This search asks which share of Te replaced by S gives TaRhTe4 (single layer) a lattice parameter b of 12.3384 Å, to within 0.0500 Å. Each step is a PBE calculation in VASP 6.6.1. Only the settings 0, 25, 50, 87.5 and 100 % are available for calculation.

A first calculation at 25 % yields 12.5010 Å. This exceeds the target. A second setting, 50 %, tells us more: it gives 12.3722 Å. The value falls inside the tolerance around the target, which ends the search after two runs.